## Matching a set minimum direct gap within a group of crystals that contain selenium

A minimum direct gap of 1.8 eV, within 0.1 eV, is sought among 11 crystals that contain selenium. Candidates are calculated one after another with PBE in GPAW. Structure relaxation was done earlier, with LDA.

The table below gives the known mean atomic mass of every candidate.

```
candidate           mean atomic mass (u)
Cs2Zn2Sb2SeS5 (Cm)                    73
MgPbTeSe (P3m1)                      110
Cd6Te3SeS2 (Cm)                      100
Pb4TeSe3 (Imm2)                      149
Sn4SeS7 (R3m)                         65
Cs2Cd2Sb2SeS5 (Cm)                    81
Zn2Cd2SeS3 (Pmm2)                     66
HgPbTeSe (P3m1)                      154
FeSe2 (Pnnm)                          71
Cd4TeSe3 (Cm)                        102
Mg3ZnSe4 (P3m1)                       57
```

The search was guided by earlier results for crystals that contain selenium. In these, the minimum direct gap is mostly smaller where the mean atomic mass is higher.

The first candidate is Cd4TeSe3. Its minimum direct gap is 0.5 eV. The value is too low. The search moves to a lower mean atomic mass. Mg3ZnSe4, with 57 u, gives 2.0 eV. The last two results define a straight line. It reaches the target near a mean atomic mass of 63 u. Sn4SeS7, with 65 u, is closest. It yields 0.9 eV. Of the values computed in three runs, the one for Mg3ZnSe4 (2.0 eV) came closest. By those results and the search rule, the wanted crystal should have a mean atomic mass between 57 u and 65 u. No untried candidate falls there, so the search ends without a result.